I looked for a crystal among 17 crystals that contain antimony whose formation energy is -0.83 eV/atom to within 0.08 eV/atom, computing one at a time with PBE+U in VASP.

The volume per atom of every candidate is already known from previous calculations:

```
candidate   structure  volume per atom (Å³)
Mn2CrSbO6      P2_1/c                  11.1
MnSb2F8        P2_1/c                  17.7
V2Mn5SbO12       C2/m                  11.0
RbCrSbO4          R-3                  17.8
LiNi2SbO4      P4/nmm                  13.0
FeCoSb2O8        Imm2                  11.3
Eu5Si2Sb2        Cmce                  32.4
VSbO3F         P2_1/c                  14.1
VCuSb2O6       P2_1/c                  15.2
Mn4Sb2O9         Pbam                  13.9
Y3V2Sb3O14         C2                  12.7
Co3Sb4O6F6      I-43m                  15.0
Sr5V2SbO10         Cm                  14.9
NaVSbO4        P4_322                  13.3
Gd10NiSb5        I422                  27.9
GdErNiSb2      P6_3mc                  24.3
Gd3CrSb5     P6_3/mcm                  25.9
```

Going by past results for crystals that contain antimony, those with a larger volume per atom mostly show a higher formation energy, and the candidate is chosen accordingly.

First candidate Y3V2Sb3O14, result -2.74 eV/atom. Too low. A larger volume per atom should help, so the next candidate is Eu5Si2Sb2, with a volume per atom of 32.4 Å³. It gives -0.71 eV/atom. Above the target. A smaller volume per atom is tried with Gd10NiSb5 (27.9 Å³), which gives -0.78 eV/atom. It matches -0.83 eV/atom, which ends the search after three runs.